At which biaxial strain in the (11-20) plane does the volume per atom of CuScO2 (R-3m) reach 13.2 Å³, within 0.1 Å³? Calculations with PET-MAD-S 1.6 in UPET answer this. Only the values 0, +1.5, +3 and +4.5 % can be sampled in the calculations.

The search begins at 0 %, which gives 12.7 Å³.

The value so far is too low. We know that stretching a crystal usually gives it more volume. The next run therefore used +1.5 %. It gave 12.9 Å³.

The direction was right, but the step was too small. A run further on, at +3 %, gives 13.2 Å³.

The value is within the tolerance. No further runs are needed. The search took three runs.